**Data on SiSn (zinc blende): strain along [111] under uniaxial stress and the resulting mean nearest-neighbour distance**

The aim is to find the strain along [111] under uniaxial stress at which the mean nearest-neighbour distance of SiSn (zinc blende) reaches 2.616 Å, to within 0.001 Å. The mean nearest-neighbour distance is calculated with GFN1-xTB in tblite 0.8.0. Calculations are available only at the following settings: -1, 0, +1 and +2 %.

The first run, at 0 %, gives 2.613 Å. As the result to date is too low, and because stretching a crystal usually moves its atoms apart, the search moves to +1 %. This gives 2.614 Å. The change was in the right direction but too small. Going on to +2 % gives 2.616 Å. As this falls within the tolerance, the search is complete.